Question: which thickness of a film with (11-20) faces brings the density of states near the Fermi level of ZrMoN2 (P-6m2) to 0.69 states/eV per atom, within 0.01 states/eV per atom? We use PBEsol calculations in Quantum ESPRESSO to find out. Only the settings 4.4, 5.9, 7.3 and 8.8 Å can be used for the runs.

The first run is at 7.3 Å. It gives 0.61 states/eV per atom. Too low. With only one run, the direction is unknown. So we try 5.9 Å next and get 0.68 states/eV per atom. The result is within the tolerance. The search is done.